Using VASP 6.6.1 with r2SCAN, we locate the biaxial strain in the (10-10) plane at which HfWN2 (P-6) reaches an in-plane stress of -9.763 GPa to within 1.000 GPa. The available settings are limited to -1.6, -0.8, +0.8 and +1.6 %.

A first run at +1.6 % gives a value of 9.154 GPa. So far the result is too high. From physics, more stretching needs more tensile stress. This points to -0.8 %, and the run gives -4.994 GPa.

From a straight line through the two most recent runs, the target lies at roughly -1.61 %. At -1.6 %, the closest available setting, we find -10.220 GPa. The result meets the target of -9.763 GPa within the tolerance, so the search stops after three runs.